Target: a formation energy of -2.05 eV/atom, within 0.08 eV/atom. Candidates: 11 crystals of space group C2/m. Each is calculated in turn with LDA in SIESTA 5.4.2. For every candidate the mean atomic mass is known in advance:

```
candidate   mean atomic mass (u)
TiTaAl6                       49
Ge2OF5                        32
TiSn3Se4S4                    71
YSc2AlN4                      33
Hf3SiSe8                     100
YSc2InN4                      44
ZrRu3N4                       56
YSc2GaN4                      38
CoNi2Pd3                      83
HfNb3O8                       49
ZrRuN2                        55
```

Earlier results for crystals of space group C2/m suggest that a higher mean atomic mass usually comes with a higher formation energy. The search uses this.

For Ge2OF5, the first candidate, the formation energy comes out as -2.42 eV/atom. Since the value is too low, YSc2GaN4 is tried next for its higher mean atomic mass of 38 u. It gives -1.90 eV/atom. A linear estimate from the last two results gives a mean atomic mass of about 36 u. The closest remaining candidate is YSc2AlN4, with 33 u. It gives -2.16 eV/atom. The search ends here without a match. Going by the results so far and the search rule, the wanted crystal should have a mean atomic mass between 33 u and 38 u. None of the untried candidates falls in that range. The closest result was that of YSc2AlN4, at -2.16 eV/atom.